Using PBEsol in VASP, I search for the biaxial strain in the (100) plane that gives KNbO3 (Amm2) a band gap of 1.64 eV, with a tolerance of 0.01 eV. The workflow only runs at a fixed set of settings, so I can choose among -2.25, -1.5, -0.75 and 0 % and no other values.

At 0 %, the first calculation yields 1.92 eV. Because the first run, at the end of the range, gave a value that was too high, I could only move in one direction. I chose -0.75 % and obtained 1.82 eV.

A straight line through the last two runs reaches the target at about -2.10 %. The nearest available setting is -2.25 %, which gives 1.64 eV. The search is complete after three runs, as the result falls within the tolerance.